Runs at different values of the thickness of a film with (010) faces were performed with PBEsol in Quantum ESPRESSO 7.5 in order to bring the electron affinity of Pb2O3 (Cmcm) to 4.045 eV, within 0.020 eV. Only the settings 5.5, 11.1, 16.6 and 22.2 Å could be sampled in the runs.

A first run at 22.2 Å gives 4.173 eV. With the first run placed at the extreme setting and its value too high, all remaining candidates lay on one side. Of these, 16.6 Å was calculated next and yielded 4.133 eV.

The change moved the result towards the target without reaching it, so the setting is advanced further to 11.1 Å. This gives 4.056 eV. This result meets the target within the tolerance. The search was accordingly concluded, three runs having been made in all.